**Finding the biaxial strain in the (100) plane at which Cr3B4 (Immm) reaches a given volume per atom**

Calculations with PBEsol in GPAW are used to find the biaxial strain in the (100) plane that brings the volume per atom of Cr3B4 (Immm) to 7.950 Å³, within 0.020 Å³. Calculations are available only at the following settings: 0, +1.5, +3 and +4.5 %.

The search begins at 0 %, with a result of 7.800 Å³. Because stretching a crystal usually gives it more volume and the value so far is too low, +3 % is the setting to try next. It gives 8.117 Å³. The last two runs, joined by a straight line, meet the target at about +1.4 %. The run at +1.5 %, the nearest available, gives 7.955 Å³. The result meets the target of 7.950 Å³ within the tolerance, so no further run is needed. The search took three runs.